This search covers 11 crystals that contain indium. It seeks a longitudinal speed of sound of 4.74 km/s (tolerance 0.10 km/s) and calculates it with PET-OMat-S+D3(BJ) in UPET for one candidate at a time.

Candidates and their volume per atom, known from earlier calculations:

```json
[
  {"candidate": "YScIn2N4 (Pmm2)", "volume per atom (Å³)": 12.8},
  {"candidate": "Y2ScInN4 (C2/m)", "volume per atom (Å³)": 13.2},
  {"candidate": "InP (wurtzite)", "volume per atom (Å³)": 25.6},
  {"candidate": "Al2InSb2As (Cm)", "volume per atom (Å³)": 28.6},
  {"candidate": "Al2InAsP2 (I-4m2)", "volume per atom (Å³)": 22.7},
  {"candidate": "Al2Ga5InP8 (Cm)", "volume per atom (Å³)": 20.8},
  {"candidate": "Cs2NaInCl6 (Fm-3m)", "volume per atom (Å³)": 29.6},
  {"candidate": "In4BSb3As2 (Cm)", "volume per atom (Å³)": 28.4},
  {"candidate": "AlIn3Sb3As (R3m)", "volume per atom (Å³)": 31.8},
  {"candidate": "Al2GaInSb2As2 (Pm)", "volume per atom (Å³)": 27.3},
  {"candidate": "ScInCu2O4 (R-3m)", "volume per atom (Å³)": 13.3}
]
```

Guide for crystals that contain indium, from earlier results: a larger volume per atom mostly comes with a lower longitudinal speed of sound.

Calculated first, ScInCu2O4 has a longitudinal speed of sound of 5.82 km/s.

Above the target. A larger volume per atom is tried with Al2InAsP2 (22.7 Å³), which gives 5.80 km/s.

Too high, so next is Al2InSb2As, with its larger volume per atom (28.6 Å³). It comes out at 4.36 km/s.

On a straight line through the last two points, the target lies near a volume per atom of 27.0 Å³. Al2GaInSb2As2 (27.3 Å³) is nearest and yields 4.32 km/s.

The result for Al2GaInSb2As2 moved away from the target, against the rule of thumb. Volume per atom is not all that counts. The search goes on. To bring the value up, InP follows, whose volume per atom of 25.6 Å³ is smaller. Result: 4.71 km/s.

With this result the search is complete: this crystal meets 4.74 km/s.